Which of 16 crystals of space group C2 that contain sulfur has a formation energy of −1.4116 eV/atom, within 0.0400 eV/atom, is determined with r2SCAN in the unnamed code, the formation energy being calculated for one candidate at a time. For every candidate, the mean atomic mass is already available, as listed below.

```
candidate      mean atomic mass (u)
In2Cu2Te3S                     96.4
Ga2Cu2Te3S                     85.2
GaAg2BSe2S2                    64.8
Sn4Se7S                        88.3
Ga4Cu2P2Se3S                   61.4
Si4Se7S                        58.1
Na2Al2SeS3                     34.4
Sc2BiSbS4                      68.6
AlGaP2S8                       34.6
InCuSeS                        72.3
ZnCd2S3                        64.4
ZnCu2SiSe2S2                   55.3
MgZn3Se2S2                     55.3
AlGaCu2Se2S2                   55.7
Li2In4Bi2Se3S                  96.7
Al2In2S5O                      46.0
```

For crystals of space group C2 that contain sulfur, a higher mean atomic mass has mostly been found together with a higher formation energy. The next candidate is chosen on this basis. The first candidate is Sn4Se7S, for which a formation energy of −0.3919 eV/atom is obtained. Too high a value is obtained, so the search moves to a lower mean atomic mass. For Na2Al2SeS3, with 34.4 u, the result is −1.3869 eV/atom. With this result, the search is concluded. This crystal meets the target.